Finding the pressure that sets the change in volume per atom of AlCu2Ag (R3m)

For AlCu2Ag (R3m), we search for the pressure that gives a change in volume per atom of -3.9 % within 0.1 %. The runs use PBEsol in VASP. Calculations are available only at 1.5, 3, 4.5 and 6 GPa.

Run one uses 1.5 GPa and gives -1.0 %. The search began at an end of the available settings. That result exceeds the target. The next candidate is 3 GPa, on the only side left. It yields -2.1 %.

The last two runs suggest, by a straight line, about 5.5 GPa. The closest setting we can use is 6 GPa. It yields -3.9 %. This is within the tolerance of the target, so the search stops.